**Finding the pressure that gives Hf3Nb2N5 (R-3m) the right mean nearest-neighbour distance**

Calculations with LDA in SIESTA 5.4.2 are used to track down the pressure at which the mean nearest-neighbour distance of Hf3Nb2N5 (R-3m) comes to 2.1961 Å, allowing a margin of 0.0010 Å. Runs are available at 0, 3, 6 and 12 GPa and at no other settings.

The search begins at 3 GPa, where the result is 2.2025 Å. So far the result is too high. Physics offers a guide here: pressure usually brings the atoms closer together. Following that hint, the next run uses 12 GPa and yields 2.1837 Å.

Fitting a straight line to the last two points puts the target near 6.1 GPa. At 6 GPa, the nearest setting available, the result is 2.1959 Å. The result sits close enough to the target to count as a hit, and the search finishes after three runs.